One candidate at a time, the effective electron mass of 10 crystals that contain silicon is calculated with MS2 in VASP 6.6.1 until one comes to 0.31 mₑ, within 0.01 mₑ. Structure relaxation was done separately, with PBEsol, before these calculations. The minimum direct gap of each candidate is known from previous calculations:

| candidate | minimum direct gap (eV) |
|---|---|
| Si3SnO8 (C2) | 3.924 |
| MgAg2SiS4 (I-4) | 2.361 |
| SnSiO4 (C2) | 3.379 |
| Si3GeO8 (C2/m) | 4.468 |
| HfZn2SiO6 (R3) | 3.871 |
| Ge2SiN4 (P2_1/m) | 3.099 |
| Si4PbC5 (I-4) | 2.660 |
| SiO2 (P3_121) | 6.485 |
| Si3CO8 (C2) | 6.380 |
| HfSi3C4 (P-4m2) | 1.192 |

For crystals that contain silicon, previous results link a larger minimum direct gap to a larger effective electron mass in most cases, which informs the next choice.

The first candidate is MgAg2SiS4, with a calculated effective electron mass of 0.25 mₑ.

Since the value is below the target, a candidate with a larger minimum direct gap follows: Ge2SiN4, at 3.099 eV. Result: 0.31 mₑ.

The target value 0.31 mₑ is met by this crystal, and the search stops.